Search across 9 crystals that contain cadmium. Target band gap: 1.778 eV ± 0.070 eV. Each candidate is run with LDA (VWN) in FLEUR MaX-R8.1. These calculations start from structures relaxed with PBEsol.

Candidates with their known mean atomic mass:

```
candidate	structure	mean atomic mass (u)
ZnGa4CdO8	F-43m	41.8
CdTe	P3_121	120.0
K4CdAsP	R3m	53.5
Cd2Pt	antifluorite	140.0
BeCd3Se2S2	Cmm2	71.0
Cd4TeSe2S	P3m1	95.9
CdPbSeS	R3m	107.7
MgCdTe2	R-3m	98.0
MgCdAg2	Heusler	88.1
```

The choice follows a trend seen before in crystals that contain cadmium. A higher mean atomic mass there mostly means a smaller band gap.

First candidate: MgCdTe2. Band gap: 0.000 eV.

Result too low. Next candidate ZnGa4CdO8, mean atomic mass 41.8 u, lower than before. Result 1.988 eV.

Straight-line estimate for mean atomic mass: 47.7 u. Of the remaining crystals, K4CdAsP (53.5 u) comes closest. Result 0.637 eV.

After three runs, the search stops here. The trend in the results and the search rule place the wanted mean atomic mass between 41.8 u and 53.5 u, and no untried crystal has a value there. The nearest was ZnGa4CdO8's, at 1.988 eV.